A volume per atom of 15.06 Å³, within 0.01 Å³, was sought for Ta2WMoP4 (Pmm2) by varying the strain along [100] under uniaxial stress. All runs were performed with r2SCAN in VASP. The settings available for the runs are limited to -1, -0.5, 0, +0.5 and +1 %.

The search was begun at +1 %, where 15.17 Å³ was obtained. Because stretching a crystal usually gives it more volume, a value that is too high indicates on which side the next setting should lie. Accordingly, 0 % was tried, with a result of 15.10 Å³.

A linear estimate from the last two runs places the target near -0.57 %. The run was made at -0.5 %, the closest setting available, and gave 15.06 Å³. The value agrees with the target of 15.06 Å³ within the tolerance, and the search was therefore stopped after three runs.